The aim here is to find the biaxial strain in the (11-20) plane at which ZnS (wurtzite) has an in-plane stress of −2.34 GPa, within 0.40 GPa, using PBEsol calculations in VASP 6.6.1. Calculations can be carried out only at -3, -1.5, +1.5 and +3 %, so any answer is restricted to these settings.

Starting at +3 % gives a value of 4.11 GPa.

Because more stretching needs more tensile stress and the current value is too high, the workflow selects −1.5 % as the next setting. It returns −2.07 GPa.

With this value inside the tolerance, the workflow finishes.